**Ti2NbCo8Cu (Pmm2) and biaxial strain in the (001) plane: a step-by-step search for a wanted volume per atom**

In this example we want to find the biaxial strain in the (001) plane at which the volume per atom of Ti2NbCo8Cu (Pmm2) comes to 12.28 Å³, within 0.02 Å³. We answer this with calculations using MACE-MPA-0 in MACE. Only -2, -1, 0, +1 and +2 % are available as settings for the runs, and any answer must be chosen from among them.

We begin with a first run at 0 %, which gives 12.37 Å³. With a value that is too high, we can use what physics tells us to pick the next setting. In this case stretching a crystal usually gives it more volume, which points toward -1 %, and that setting gives 12.27 Å³. The result lies within the tolerance, which means the search is finished. Reaching 12.28 Å³ took two runs. For a more precise answer, interpolation between the runs puts exactly 12.28 Å³ at about -0.90 %.